## SiC (P-6m2): choosing the strain along [1-100] under uniaxial stress to obtain a given transverse strain

Calculations with VASP 6.6.1, using r2SCAN+rVV10, are employed to determine the strain along [1-100] under uniaxial stress at which the transverse strain of SiC (P-6m2) equals −0.21 % to within 0.04 %. Calculations are, however, available only at -2, -1, +1 and +2 %, so the answer must be drawn from these settings alone.

At +2 %, the calculation yields −0.39 %. It is known that a crystal that is stretched in one direction usually shrinks across it. As the result obtained so far is too low, the search moves accordingly to −1 %, where the value is 0.18 %.

A straight line through the last two runs reaches the target at about +1.1 %. The nearest available setting is +1 %, which gives −0.19 %. The target of −0.21 % is thereby met to within the tolerance, and the search stops here.